Among 10 films with (11-20) faces, an ionisation energy of 5.156 eV (tolerance 0.070 eV) is sought. Each candidate is calculated in turn with PBEsol+D3 using SIESTA 5.4.2. All calculations start from structures previously relaxed with PBEsol.

Earlier calculations give the band gap of each candidate:

```
candidate          crystal structure                     film  band gap (eV)
K2SBr2O5(11-20)                    –   12 Å, S at the surface            3.0
B10Sb2P3N5(11-20)                  –   7 Å, Sb at the surface            0.4
GaSb(11-20)                 wurtzite                   10.8 Å            0.9
KBrO3(11-20)                       –   12 Å, O at the surface            3.9
AlInO3(11-20)                    R3c                    5.2 Å            1.7
AlIn3P4(11-20)                  P3m1                   10.2 Å            1.5
ZnGeO3(11-20)                    R3c                    7.5 Å            1.2
Be3Si3AsP5(11-20)                  –  11 Å, As at the surface            0.2
B10As2P3N5(11-20)                  –   7 Å, As at the surface            0.2
AlGa2As2P(11-20)                P3m1                    7.9 Å            1.1
```

In earlier results for films with (11-20) faces, the ionisation energy is mostly higher when the band gap is larger. This is used to choose the next candidate.

Run 1 is AlInO3(11-20). Its ionisation energy is 6.471 eV.

This is too high, so the next candidate has a smaller band gap: Be3Si3AsP5(11-20), with 0.2 eV. It gives 5.123 eV.

This crystal meets the criterion, so no further candidates are checked.